## Strain along [100] under uniaxial stress and the volume per atom of TiNbO4 (Cmmm)

The question addressed here is at which strain along [100] under uniaxial stress the volume per atom of TiNbO4 (Cmmm) comes to 10.956 Å³, allowing a deviation of 0.008 Å³. Calculations with PBEsol, run in VASP 6.6.1, are used to answer it. The settings available for runs are -2.25, -1.5, -0.75 and 0 %, and each run uses exactly one of them.

A first calculation at 0 % returns 11.017 Å³.

The value so far was too high, and since stretching a crystal usually gives it more volume, the search moved to -0.75 %, which gave 10.961 Å³.

This is within the tolerance of the target, so the search ended here after two runs.